## Search among crystals of space group Cm for a target density

Calculations with PBEsol in VASP are run on 10 crystals of space group Cm, one after the other, until one has a density of 6.63 g/cm³ within 0.10 g/cm³.

The mean atomic mass of each candidate is already known. It is listed below.

```
candidate   mean atomic mass (u)
AlGa6InN8                     42
Al4Cu4PdSn                    59
SiGe3Sn2N8                    43
Pd8Si7Ge                      70
ZrGe3O8                       36
AlGa7N8                       39
Si3Sn6Pb                     100
Cd3Cu3SeS5                    64
Ni3Sn2Bi2                    119
YSc4GaN6                      35
```

In earlier results for crystals of space group Cm, mean atomic mass and density mostly rise together. We pick candidates with this in mind.

1. A first calculation on YSc4GaN6 gives 5.06 g/cm³.
2. Too low. Next is Al4Cu4PdSn, whose mean atomic mass is higher at 59 u. The result is 6.60 g/cm³.

This meets the target of 6.63 g/cm³. The search ends here.